**Screening of crystals of the Cu3Au type for a target maximum zone-centre phonon frequency without LO shift**

Which of 9 crystals of the Cu3Au type has a maximum zone-centre phonon frequency without LO shift of 297 cm⁻¹, within 3 cm⁻¹? Candidates are calculated one after another with PET-OMAD-S, run in UPET 0.3.1. Known volume per atom of the candidates, from previous calculations:

| candidate | volume per atom (Å³) |
|---|---|
| HfRh3 | 14.72 |
| V3Cu | 12.54 |
| CaTl3 | 26.99 |
| Ag3Au | 16.65 |
| TiRh3 | 13.69 |
| ZrRh3 | 14.84 |
| ScPd3 | 15.36 |
| La3Sn | 30.17 |
| Zn3Au | 14.52 |

Among crystals of the Cu3Au type, a larger volume per atom has mostly gone with a lower maximum zone-centre phonon frequency without LO shift in earlier results. The choice is guided by this. A first calculation, for ScPd3, gives 211 cm⁻¹. The value lies below the target. A smaller volume per atom is therefore sought, and V3Cu, at 12.54 Å³, gives 298 cm⁻¹. With this, a crystal matching the target of 297 cm⁻¹ is identified. The search ends here.